Which biaxial strain in the (0001) plane gives MgZn2O3 (P3m1) an in-plane stress of 3.46 GPa, to a tolerance of 0.40 GPa? Runs with PBEsol in VASP settle the question. Calculations are available at the following settings only: -2.4, -1.2, +1.2 and +2.4 %.

Starting at -1.2 %, one obtains -2.60 GPa.

The search has so far produced a value that is too low. Because more stretching needs more tensile stress, it proceeds to +1.2 %, where the result is 2.40 GPa.

Further along in the same direction, at +2.4 %, the result is 4.43 GPa.

The target of 3.46 GPa lies between the results for +1.2 % and +2.4 %, which are neighbouring settings, but neither falls within the tolerance. The closer of the two is +2.4 %, at 4.43 GPa. A linear interpolation between them reaches the target at about +1.8 %.